Worked example: tuning the lattice parameter a of GeSe (rock salt) through the pressure

The task in this exercise is to find the pressure that brings the lattice parameter a of GeSe (rock salt) to 5.5256 Å, to within 0.0040 Å, using PBEsol as implemented in GPAW. Calculations are available only at the following settings: 0, 1, 2 and 3 GPa.

To start, we try 0 GPa, which gives 5.5543 Å. The value so far is too high. Because pressure usually shortens the lattice parameters, the next setting should lie on the side this indicates, so we try 2 GPa. It gives 5.5037 Å.

The linear estimate from the last two runs is about 1.1 GPa. Taking the nearest setting, 1 GPa, we find 5.5284 Å. With this result inside the tolerance, the search ends after three runs.